At which pressure does Al2GaInSb4 (Pmm2) have a change in volume per atom of -5.4 %, within 0.2 %? We answer this question with PET-OMAD-S calculations in UPET. For this question, the available settings are 1, 2, 3 and 4 GPa, and we cannot compute any values in between.

The first run, at 1 GPa, gives -2.0 %. I start at one end of the range, and the result is too high. This leaves settings on one side only. With 2 GPa, the value becomes -3.8 %.

A linear estimate from the last two points puts the target at about 2.9 GPa. The closest setting available is 3 GPa, and it yields -5.4 %. At 3 GPa we obtain -5.4 %, which matches the target of -5.4 % within the tolerance, after three runs in total.